### Finding a chosen maximum zone-centre phonon frequency without LO shift among crystals of space group R-3

Which of 13 crystals of space group R-3 has a maximum zone-centre phonon frequency without LO shift of 374.46 cm⁻¹, within 20.00 cm⁻¹? The maximum zone-centre phonon frequency without LO shift is calculated for one candidate at a time. The calculations use r2SCAN+rVV10 in the unnamed plane-wave code.

Earlier calculations give the mean nearest-neighbour distance of each candidate. The table lists them.

```
candidate  mean nearest-neighbour distance (Å)
CrI3                                    2.7283
Ag2ReCl6                                2.4049
Li2NbBiO6                               1.9561
ScCl3                                   2.4867
La2HfPbO6                               2.1794
Li2ReCl6                                2.3873
La2MnCdO6                               2.0272
La2ZrPbO6                               2.1916
Cu2ReCl6                                2.2401
Ba2LaTaO6                               2.1774
GaInO3                                  1.9776
CrCl3                                   2.3447
CrBr3                                   2.5029
```

Earlier results for crystals of space group R-3 show a trend. Those with a larger mean nearest-neighbour distance mostly have a lower maximum zone-centre phonon frequency without LO shift. This guides the choice. The first calculation is for Li2ReCl6. It gives a maximum zone-centre phonon frequency without LO shift of 353.04 cm⁻¹. Too low. The next candidate needs a smaller mean nearest-neighbour distance. That is CrCl3, at 2.3447 Å. Its result is 376.27 cm⁻¹. The search ends here. This crystal is the one sought.